Using r2SCAN in the unnamed code, we seek the pressure for which the density of WC (P-6m2) comes to 16.32 g/cm³, allowing a tolerance of 0.10 g/cm³. Runs were possible at -2, -1, 0, 0.3, 0.7, 1.5, 1.8, 3, 4.2, 5, 7.5, 9, 10, 18, 30, 45 and 60 GPa and at no other settings, which limits the question to these points.

Starting at 0 GPa, the calculation returns 15.61 g/cm³. The value so far was too low. Because pressure raises the density, the next run used 1.8 GPa, which gave 15.68 g/cm³. Following a linear estimate of about 18.26 GPa from the last two runs, we take the closest available setting, 18 GPa, which gives 16.27 g/cm³. The value is therefore acceptable, and the search concludes after three runs in total.